### The density of MnPbO4 (Cmmm) as a function of biaxial strain in the (001) plane

The question is this. At which biaxial strain in the (001) plane does the density of MnPbO4 (Cmmm) reach 7.84 g/cm³, within 0.02 g/cm³? We answer it with calculations using PBE in Quantum ESPRESSO. Not every setting can be computed. The runs are limited to -3.6, -2.4, -1.2 and 0 %.

We start at −2.4 %. The result is 7.74 g/cm³.

Here the result is too low. Since stretching a crystal usually lowers its density, we can tell where to look rather than guess. The next run uses −3.6 %, and it yields 7.85 g/cm³. This is within the tolerance of the target, so the search ends after two runs.